For Sb (diamond), the pressure is to be found at which the density equals 4.90 g/cm³ within 0.03 g/cm³. Runs are made with PBEsol in the unnamed code. Runs are limited to the following settings: -2, -1, 0, 0.3, 0.7, 1.5, 3, 5, 7.5 and 10 GPa.

A first calculation is made at 0 GPa, with the result 4.99 g/cm³. A value that is too high has been obtained up to this point. Given that pressure raises the density, the next run is made at -2 GPa. The result is 4.68 g/cm³.

A straight line through the last two runs reaches the target at about -0.58 GPa. The nearest available setting, -1 GPa, gives 4.84 g/cm³. The results for -1 GPa and 0 GPa, two adjacent settings, bracket the target of 4.90 g/cm³, yet neither lies within the tolerance, so no setting can be given. Of the two, -1 GPa comes closest, with 4.84 g/cm³. The target is reached at about -0.60 GPa when a straight line is drawn between the two results.